Among 14 films that contain tellurium, we look for one with an electron affinity of 3.67 eV, within 0.04 eV. The electron affinity is calculated for one candidate at a time with LDA in SIESTA 5.4.2. The crystal structures used here had been relaxed beforehand with a different method, PBE. The starting point is the band gap of each candidate, which earlier calculations have already supplied:

```
candidate	crystal structure	film	band gap (eV)
MgCdTe2(11-20)	P3m1	7.0 Å	2.17
Cd2HgTe2Se(010)	Imm2	6.9 Å	1.16
ZnHg2Te2Se(100)	I-4m2	4.5 Å	1.44
ZnCd4Te5(100)	Imm2	6.9 Å	1.57
SnTe(110)	rock salt	9.0 Å	0.60
InAuTe2(11-20)	P3m1	9.3 Å	0.86
MgCd2Te3(11-20)	P3m1	9.3 Å	1.69
Zn2TeSe(11-20)	–	8 Å, Te at the surface	2.25
Mg4Te3Se(010)	Cm	9.0 Å	2.54
SnPbTeSe(11-20)	R3m	8.9 Å	0.81
Zn2Hg3Te3Se2(11-20)	R3m	6.7 Å	1.23
Pb6Te2SeS3(110)	P2/m	7.6 Å	0.67
PtTeSe(11-20)	P3m1	3.9 Å	0.57
Bi2Sb2Te5Se(010)	Cm	6.4 Å	0.41
```

The choice of candidates is guided by what earlier results show for films that contain tellurium: a larger band gap usually comes with a smaller electron affinity.

The calculation for Pb6Te2SeS3(110), the first candidate, gives 4.32 eV.

This is too high, so the next candidate should have a larger band gap: MgCdTe2(11-20), with 2.17 eV. It gives 3.58 eV.

The last result lies below the target, which calls for a smaller band gap. The candidate MgCd2Te3(11-20), at 1.69 eV, yields 4.00 eV.

After three runs, the search comes up empty. The results point to a band gap somewhere between 1.69 eV and 2.17 eV for the wanted crystal, but no remaining candidate has one there. The nearest was MgCdTe2(11-20), at 3.58 eV.